At what biaxial strain in the (001) plane does FeNi (P4/mmm) reach a mean nearest-neighbour distance of 2.3725 Å, within 0.0070 Å? I addressed this with a series of PBEsol calculations in VASP 6.6.1. Calculations can be carried out only at the following settings: -4.5, -3, -1.5 and 0 %.

I started the search at 0 %, which gave 2.4665 Å. It is known that stretching a crystal usually moves its atoms apart. As my value so far was too high, I moved to −1.5 %, where the calculation gave 2.4295 Å. The last two runs, joined by a straight line, point to about −3.8 %. At −4.5 %, the closest available setting, I obtained 2.3555 Å. The target lies between the results at −4.5 % and −1.5 %, so I next ran at −3 %, between the two, and obtained 2.3925 Å. Neither −4.5 % nor −3 % brought the result within the tolerance, although these adjacent settings bracket the target of 2.3725 Å. The best of the two is −4.5 %, at 2.3555 Å. By linear interpolation, the target would be met at approximately −3.8 %.